# Finding a crystal with the right minimum direct gap among crystals of space group Cm that contain phosphorus

Our goal is to find, among 8 crystals of space group Cm that contain phosphorus, a crystal with a minimum direct gap of 1.597 eV, to within 0.030 eV. The minimum direct gap is calculated with HSE06@PBE in GPAW, one candidate at a time. One thing to keep in mind is that the structures were relaxed with LDA before these calculations were done. Here is the mean atomic mass of each candidate, known before the search starts.

| candidate | mean atomic mass (u) |
|---|---|
| AlGa3P4 | 45.01 |
| AlGa2In3P6 | 58.06 |
| Al2In2As3P | 67.42 |
| Al2Ga3P5 | 41.80 |
| AlGa2InP4 | 50.64 |
| AlGa5AsP5 | 50.45 |
| AlGa6InAs6P2 | 66.98 |
| AlIn2As2P | 72.91 |

To choose the next candidate, we lean on earlier results for crystals of space group Cm that contain phosphorus, which show that those with a higher mean atomic mass mostly have a smaller minimum direct gap. We start with Al2Ga3P5, and its minimum direct gap comes out as 2.759 eV. The result exceeds the target, so a higher mean atomic mass is needed. AlIn2As2P has 72.91 u and gives 1.564 eV. With the value below the target, Al2In2As3P is tried next for its lower mean atomic mass of 67.42 u. The result is 1.608 eV. That settles it: this is the crystal we were looking for, found after three runs.